# Finding the biaxial strain in the (111) plane that gives BaTiO3 (cubic perovskite) the wanted volume per atom

Goal: the biaxial strain in the (111) plane that brings the volume per atom of BaTiO3 (cubic perovskite) to 13.34 Å³, within 0.04 Å³. Each run is a calculation with PET-OMat-S in UPET. For reference, the settings that can be run are -1.2, 0, +1.2 and +2.4 %. Values in between cannot be computed directly.

The first run, at 0 %, gives 13.12 Å³.

So far the result is too low. It is known that stretching a crystal usually gives it more volume. That points to +2.4 % as the next setting, and it gives 13.61 Å³.

From the last two runs, a linear estimate gives +1.1 %. The closest setting available is +1.2 %, and it gives 13.36 Å³.

That is close enough to the target of 13.34 Å³, and the search stops after three runs.